This page tracks a search for the pressure that brings the maximum atomic spin moment of TiTaO4 (Cmmm) to 0.35 μB within 0.01 μB, with each run done in VASP at the LDA+U level. Structure relaxation was done separately with PBEsol before the calculations shown here. Only the settings 0, 2.5, 5, 7.5 and 10 GPa are available for runs, so the search is limited to these.

Starting from 0 GPa, the result is 0.43 μB. The first run used the setting at the very end of the range, and its result came out too high. That leaves only the settings on one side of it, so the next run used 5 GPa, which gave 0.39 μB.

A straight line through the last two runs reaches the target at about 10.0 GPa. The nearest available setting is 10 GPa, and it gives 0.35 μB. This lies within the tolerance of the target, so the search ends here, after three runs.